**Minimum direct gap of CO2 (rutile) as a function of pressure**

Question: at which pressure does the minimum direct gap of CO2 (rutile) reach 8.98 eV, within 0.01 eV? The answer is obtained from HSE06+D3 calculations in VASP 6.6.1. Calculations are available only at 0, 0.5, 1, 1.5 and 2 GPa.

Starting at 0 GPa, the value obtained is 8.74 eV. The value from the first run, taken at the outermost setting, was too low. This left one side of the range open, and 1 GPa was tried next, with the result 8.91 eV.

By a linear estimate from the two latest runs, the target lies at about 1.41 GPa. The run is made at 1.5 GPa, the nearest possible setting, and gives 8.98 eV. This meets the target within the tolerance. No further runs were made.